We seek the share of C replaced by Si for which the formation energy of CN (Pnnm) equals −0.48 eV/atom within 0.07 eV/atom. The calculations are done with r2SCAN using the unnamed plane-wave code. The set of possible settings was limited to 0, 25, 50, 75 and 100 %.

At 25 %, the calculation yields 0.24 eV/atom. The value is too high. A single run cannot show the trend, so we also run at 75 %. That gives −0.47 eV/atom. This value meets the target of −0.48 eV/atom within the tolerance. The search is complete.